Among 15 bismuth-doped crystals, we look for one with a substitution energy of 1.08 eV within 0.10 eV. PBE+D3(BJ) calculations in the unnamed code handle one candidate after the other.

Earlier calculations supply these values of the change in volume per atom for the candidates:

```
candidate	crystal structure	defect	change in volume (%)
NbWSe4	P-6m2	Bi-doped, cell of 24 atoms	5.07
NbWTe2Se2	P3m1	Bi-doped, cell of 24 atoms	3.79
WMo3Se3S5	Pm	Bi-doped, cell of 24 atoms	2.00
WSeS	C2/m	Bi-doped, cell of 24 atoms	2.70
ZrSnSe2S2	P2/m	Bi-doped, cell of 24 atoms	1.41
TaSe2	P6_3/mmc	Bi-doped, cell of 24 atoms	4.00
TaMoSe2S2	P3m1	Bi-doped, cell of 24 atoms	1.40
Ga4Te3Se	P-3m1	Bi-doped, cell of 48 atoms	-0.51
NbSnTe4	P2/m	Bi-doped, cell of 24 atoms	0.90
W2Mo2Te5Se3	Pm	Bi-doped, cell of 24 atoms	-0.04
WS2	P6_3/mmc	Bi-doped, cell of 24 atoms	3.91
GaInTeSe	Cm	Bi-doped, cell of 32 atoms	-0.40
ReMo3S8	Pmm2	Bi-doped, cell of 24 atoms	5.27
TaWSe3S	P3m1	Bi-doped, cell of 24 atoms	4.39
NbWMo2S8	Cm	Bi-doped, cell of 24 atoms	3.71
```

In earlier results, bismuth-doped crystals whose change in volume per atom is larger mostly show a substitution energy that is higher. The choice of candidates relies on this. We start with Bi-doped TaSe2, whose substitution energy comes out as 3.43 eV. Since the value is too high, we move to a smaller change in volume per atom and calculate Bi-doped NbSnTe4 (0.90 %), which yields 0.30 eV. A linear estimate through the last two results gives a change in volume per atom of about 1.67 % for the target. Bi-doped ZrSnSe2S2, at 1.41 %, comes closest among those left and yields 1.05 eV. With this result inside the tolerance, the search is complete.